Picking one of the crystals that contain bismuth by its band gap

Here we ask which of 12 crystals that contain bismuth comes within 0.1 eV of a band gap of 0.5 eV. Calculations with PBE+D3(BJ) in the unnamed code are run for one candidate after another.

Earlier calculations provide the mean nearest-neighbour distance of every candidate, as listed here.

| candidate | mean nearest-neighbour distance (Å) |
|---|---|
| Bi2Sb4Te7Se2 (Cm) | 2.9840 |
| LiBiO2 (P4mm) | 2.0506 |
| BiPTe2 (P3m1) | 2.8849 |
| TaBiSe2O2 (P3m1) | 2.4179 |
| Cd2Bi2BrClO4 (Pm) | 2.2753 |
| Bi3Te2O (P-3m1) | 2.8566 |
| Bi4SeS5 (Pm) | 2.7857 |
| Bi2SCl2O (P-4m2) | 2.7752 |
| Bi2Sb2Te3S3 (C2/m) | 2.8309 |
| Bi4Te3Se3 (R-3m) | 3.0036 |
| AgBiO2 (R-3m) | 2.1443 |
| Bi4Se3O3 (C2) | 2.3916 |

Earlier results for crystals that contain bismuth show that those with a larger mean nearest-neighbour distance mostly have a smaller band gap. We use this to guide the choice among the candidates.

The first candidate is Bi3Te2O, and its band gap comes out at 0.0 eV.

Too low. The next candidate should have a smaller mean nearest-neighbour distance, so we pick Bi2SCl2O, with 2.7752 Å, and get 1.2 eV.

Drawing a straight line through the last two results, we expect the target near a mean nearest-neighbour distance of 2.8227 Å. The closest remaining candidate is Bi2Sb2Te3S3, at 2.8309 Å, which gives 0.1 eV.

That is too low, so next we take a crystal with a smaller mean nearest-neighbour distance: Bi4SeS5, whose mean nearest-neighbour distance is 2.7857 Å. It gives 0.5 eV.

This is the crystal that meets the target, found after four runs.